### Crystals that contain aluminium: finding a match for a target maximum zone-centre phonon frequency without LO shift

We're looking among 10 crystals that contain aluminium for one with a maximum zone-centre phonon frequency without LO shift of 611.17 cm⁻¹, to within 20.00 cm⁻¹. We work through them one by one, using SevenNet-l3i5+D3(BJ) in SevenNet. Earlier calculations give us the bulk modulus for each candidate, listed here:

```
candidate    structure  bulk modulus (GPa)
Sc5Al3N8          R-3m              216.38
ScAlCu2O4         C2/m              155.66
Al2In3As3P2        R3m               63.32
Al4SbAs3            Cm               63.41
AlGaIn2O6        P-6m2              177.50
AlInCu2O4         Imm2              157.65
Al2Cd2Se5        P-3m1               39.70
LaAlCu2O4         C2/m              118.24
Al3In2As5           C2               62.03
Al2Ga6TeSe7       P3m1               27.26
```

Here's a helpful pattern: among crystals that contain aluminium, the bulk modulus and the maximum zone-centre phonon frequency without LO shift tend to rise together. A higher bulk modulus mostly means a higher maximum zone-centre phonon frequency without LO shift. The first candidate is ScAlCu2O4, which gives 715.55 cm⁻¹. The value being too high, the search turns to Al4SbAs3, which has a lower bulk modulus (63.41 GPa). Its calculated value is 350.94 cm⁻¹. From a straight line through the last two results, the target sits at about 129.25 GPa in bulk modulus. Nearest of the remaining candidates is LaAlCu2O4 (118.24 GPa), which gives 706.21 cm⁻¹. Think of it as a window on bulk modulus, from 63.41 GPa up to 118.24 GPa. The results so far, together with the rule behind the search, say the crystal for 611.17 cm⁻¹ belongs in there. No candidate we still have untried is inside the window. LaAlCu2O4 is the closest, with 706.21 cm⁻¹.